For ZnO (zinc blende), we search for the thickness of a film with (110) faces that gives a mean nearest-neighbour distance of 1.9178 Å within 0.0010 Å, using Tersoff in LAMMPS. Runs exist only at the following settings: 6.4, 8.1, 9.7 and 11.3 Å.

We start at 11.3 Å and obtain 1.9404 Å. A value that is too high at the outermost setting leaves only one direction open. The search therefore tries 9.7 Å next and obtains 1.9359 Å. The last step goes the right way but not far enough, so the next run moves on to 8.1 Å. It gives 1.9288 Å. The result approaches the target but stops short, so we push on to 6.4 Å and get 1.9171 Å. With this result inside the tolerance, the search is complete.